Which of 12 crystals that contain vanadium has a volume per atom of 14.194 Å³, within 0.090 Å³, was determined by calculating the volume per atom of the candidates one by one with BLYP in VASP. The table below summarizes the mean atomic mass of the candidates, which was known prior to the search.

| candidate | mean atomic mass (u) |
|---|---|
| V2CrFe (Heusler) | 52 |
| VRh (CsCl type) | 77 |
| V3Pt (Pm-3n) | 87 |
| V3Si (Pm-3n) | 45 |
| V2AlC (P6_3/mmc) | 35 |
| VMo7 (P4/mmm) | 90 |
| Zr3VC4 (Cmmm) | 47 |
| V3Co (Pm-3n) | 53 |
| V3Ir (Pm-3n) | 86 |
| VRu (CsCl type) | 76 |
| V2FeMo (Heusler) | 63 |
| V2FeW (Heusler) | 85 |

The choice of the next candidate was based on earlier results for crystals that contain vanadium, according to which a higher mean atomic mass is mostly accompanied by a larger volume per atom. The calculation for V3Si, chosen as the first candidate, yielded 13.476 Å³. This result is too low, so a crystal with a higher mean atomic mass was chosen next: V2FeMo, whose mean atomic mass is 63 u. It gave 13.582 Å³. The result lay below the target. Accordingly, a candidate with a higher mean atomic mass was selected, namely VRu (76 u), which gave 14.133 Å³. This crystal matches the target of 14.194 Å³ within the tolerance and was accordingly taken as the result of the search.